I want to know at which biaxial strain in the (001) plane the mean nearest-neighbour distance of TaSF2 (P4/mmm) reaches 2.1220 Å, within 0.0030 Å. I answer this with PBEsol calculations in VASP 6.6.1. The available runs cover -1, 0, +1 and +2 % and nothing in between.

Starting at 0 %, I obtain 2.1021 Å. At this point the value was too low, and it is known that stretching a crystal usually moves its atoms apart. Following that, I tried +2 %, which gave 2.1311 Å. Drawing a straight line through the last two results puts the target at about +1.4 %. At +1 %, the nearest setting I can use, the result is 2.1166 Å. Neither +1 % nor +2 % gives a result within the tolerance, although these neighbouring settings bracket the target of 2.1220 Å. +1 % is the closer of the two, with 2.1166 Å. If the value changes linearly between them, the target lies at about +1.4 %.